Among 12 crystals of four elements, one with a band gap of 0.805 eV, within 0.200 eV, was sought. Each candidate was calculated in turn with r2SCAN0 in VASP. Each candidate's mean atomic mass was known beforehand, as listed here.

| candidate | structure | mean atomic mass (u) |
|---|---|---|
| MgBeCd2Te4 | P3m1 | 96.1 |
| Li2HgSiSe4 | I-42m | 69.8 |
| TlCu2BSe4 | I-4 | 82.3 |
| Au2HgSiSe4 | I-42m | 117.3 |
| BeAg2SnS4 | I-42m | 59.0 |
| ZnSiSbP | I2_12_12_1 | 61.5 |
| ZnSiSbAs | I2_12_12_1 | 72.5 |
| InCdPS | R3m | 72.6 |
| Cu2HgSiSe4 | I-42m | 84.0 |
| InCdSbS | R3m | 95.3 |
| Ba2ZrSnO6 | Fm-3m | 58.1 |
| Mg2Al3GaO8 | R-3m | 23.4 |

For crystals of four elements, earlier results indicated that the band gap is mostly smaller where the mean atomic mass is higher. This was used to pick candidates.

The search began with TlCu2BSe4, whose band gap came out as 1.906 eV. To bring the value down, a higher mean atomic mass was needed. InCdSbS, with a mean atomic mass of 95.3 u, came next and gave 1.191 eV. A straight line through the last two results put the target at a mean atomic mass of about 102.3 u. Of the crystals left, MgBeCd2Te4 came nearest (96.1 u), and it gave 3.063 eV. The result for MgBeCd2Te4 moved away from the target, against the rule of thumb, so the mean atomic mass was not all that mattered. The search continued. Being too high, this pointed to a crystal with a higher mean atomic mass. The choice was Au2HgSiSe4, with 117.3 u, and it gave 0.884 eV. With this, the crystal matching 0.805 eV had been found, after four runs.